The question was at which share of Zn replaced by Cd the density of MgZn3O4 (Amm2) comes to 5.0 g/cm³, within 0.1 g/cm³. We answered it with PBEsol calculations in VASP 6.6.1. The accessible settings are restricted to 0, 33.3, 66.7 and 100 %.

The initial run at 100 % resulted in 5.8 g/cm³.

Starting at the limit of the range, the first run gave too high a value. The remaining settings all lie on one side of it. Of these, 66.7 % comes next. Its run gives 5.6 g/cm³.

A further step in the same direction, to 33.3 %, gave 5.3 g/cm³.

The last step went the right way but not far enough, so the next run was at 0 %, further on. It gave 5.0 g/cm³.

This lies within the tolerance of the target value. No further runs are needed.